For AlAs (zinc blende), we look for the pressure that gives a density of 3.691 g/cm³, to within 0.010 g/cm³. Each run is a PBE calculation in VASP. We can carry out runs at 0, 2, 4 and 6 GPa and at no other settings.

Starting at 0 GPa, we find 3.593 g/cm³.

So far the value is too low. Physics gives a clear hint here: pressure raises the density. Following that hint, we move to 4 GPa and obtain 3.789 g/cm³.

By a straight-line estimate from the two latest runs, we need about 2.0 GPa. The closest setting is 2 GPa, which gives 3.695 g/cm³.

This is within the tolerance, and the search ends here after three runs.

For reference, every run from the steps above is collected in the following table, in the order in which it was made.

```
pressure (GPa)  density (g/cm³)
0                         3.593
4                         3.789
2                         3.695
```